Here we go through 14 crystals that contain calcium, calculating the minimum direct gap of one at a time with SCAN in VASP, until one reaches 4.279 eV within 0.200 eV. Before these calculations, all structures had been relaxed with PBEsol.

We already know the mean atomic mass of all candidates. It is listed here.

\begin{tabular}{lr}
\hline
candidate & mean atomic mass (u) \\
\hline
Ca2ZrTiO6 (P4mm) & 31.52 \\
BaCaHf2O6 (Amm2) & 63.04 \\
CaCu2SnSe4 (I-4) & 75.22 \\
SrCaH4 (Pmc2\_1) & 21.96 \\
BaCa2Sn3O9 (P4/mmm) & 47.84 \\
CaAsO3 (Fm-3m) & 32.60 \\
CaMg2BiAs (P3m1) & 74.52 \\
Ca2NbBiO6 (Pmm2) & 47.80 \\
Ca3SbN (Pm-3m) & 51.20 \\
Ca2Nb2O7 (Cmc2\_1) & 34.36 \\
CaLi2SiO4 (I-42m) & 18.25 \\
CaMgC2O6 (R-3) & 18.44 \\
CaSn2PbO6 (P4/mmm) & 58.07 \\
CaZr2PbO6 (P4/mmm) & 52.57 \\
\hline
\end{tabular}

Among crystals that contain calcium, a higher mean atomic mass has in earlier results mostly gone with a smaller minimum direct gap, and we use this to pick the next candidate. For BaCa2Sn3O9, the first candidate, the minimum direct gap is 2.977 eV. This is too low, so we go to a crystal with a lower mean atomic mass: Ca2Nb2O7, whose mean atomic mass is 34.36 u. It gives 3.585 eV. A straight line through the last two points reaches the target at a mean atomic mass near 18.97 u. The best match left is CaMgC2O6, with a mean atomic mass of 18.44 u, which gives 6.128 eV. From the last two results, a linear estimate suggests a mean atomic mass of about 30.02 u. We take Ca2ZrTiO6, the nearest remaining crystal at 31.52 u, and get 3.555 eV. Too low, so we pick a lower mean atomic mass. For SrCaH4, with 21.96 u, we get 4.265 eV. This crystal meets the target of 4.279 eV, so the search stops after five runs.